There are 11 crystals that contain tungsten to choose from. The aim is a Debye temperature of 168.05 K, within 10.00 K. Candidates are calculated one after the other with PBEsol in VASP 6.6.1.

The table below gives the volume per atom for each candidate. These values come from earlier calculations.

| candidate | structure | volume per atom (Å³) |
|---|---|---|
| Mg6WTeO12 | R-3 | 11.0 |
| SrWS4 | I4_1/a | 25.4 |
| Ca2ZnWO6 | Fm-3m | 12.0 |
| WMoSiGe | P3m1 | 15.1 |
| Hf2WCN2 | P3m1 | 11.2 |
| W2S5O | I4/mmm | 22.7 |
| CoIrRuW | Pmmm | 13.2 |
| Ba2CaWO6 | Fm-3m | 14.8 |
| RbKWCl6 | F-43m | 25.9 |
| WP | I4_1md | 14.3 |
| TiAl6W | P4/mmm | 15.1 |

Earlier results for crystals that contain tungsten show a pattern. Those with a larger volume per atom mostly have a lower Debye temperature. This guides our choice among them.

The first candidate is SrWS4. Its Debye temperature comes out at 184.90 K. This result is too high. A crystal with a larger volume per atom is tried next. That is RbKWCl6, with a volume per atom of 25.9 Å³. It gives 165.21 K. The value meets the target of 168.05 K. The search ends with this crystal.